The task is to find the thickness of a film with (110) faces at which TiRu2Si (Heusler) has a mean nearest-neighbour distance of 2.5238 Å, within 0.0010 Å. Calculations with r2SCAN+SOC in the unnamed code provide the answer. Only the settings 6.3, 10.5, 14.7 and 18.9 Å are available for runs.

A first calculation at 14.7 Å gives 2.5452 Å.

The value is above the target. A single run gives no direction, so you try 18.9 Å next and get 2.5517 Å.

That step made things worse, so you turn back and try 10.5 Å, which yields 2.5360 Å.

The value moved toward the target but did not reach it. You continue to 6.3 Å and get 2.5238 Å.

That meets the target within the tolerance. The search ends here, after four runs.